Question: which of 10 films with (10-10) faces that contain phosphorus has a work function of 3.810 eV, within 0.050 eV? The work function is calculated with PBEsol in VASP 6.6.1, one candidate at a time. The table lists the mean nearest-neighbour distance of each candidate. The values come from earlier calculations.

| candidate | crystal structure | film | mean nearest-neighbour distance (Å) |
|---|---|---|---|
| Ta6Nb3P2N7(10-10) | – | 14 Å, P at the surface | 2.130 |
| Ni3Mo2P(10-10) | P6_3/mmc | 4.1 Å | 2.318 |
| InB2P3(10-10) | – | 8 Å, In at the surface | 2.063 |
| Ta2WPN2(10-10) | – | 9 Å, P at the surface | 2.126 |
| Ni3As2P(10-10) | – | 9 Å, P at the surface | 2.338 |
| HfMoP(10-10) | P-62m | 5.9 Å | 2.533 |
| Ni2P(10-10) | P-62m | 5.0 Å | 2.214 |
| Ga3SbP2(10-10) | – | 10 Å, Sb at the surface | 2.377 |
| Ca3Ag3AsP2(10-10) | P-62m | 18.1 Å | 2.702 |
| AlIn2P3(10-10) | P-3m1 | 9.8 Å | 2.506 |

For films with (10-10) faces that contain phosphorus, a larger mean nearest-neighbour distance mostly goes with a smaller work function. We use this to pick the next candidate. First candidate: Ta2WPN2(10-10), giving 4.888 eV. The result is above the target. So the next pick is Ga3SbP2(10-10), with a larger mean nearest-neighbour distance of 2.377 Å. It gives 3.838 eV. The result is within the tolerance. The search ends with this crystal.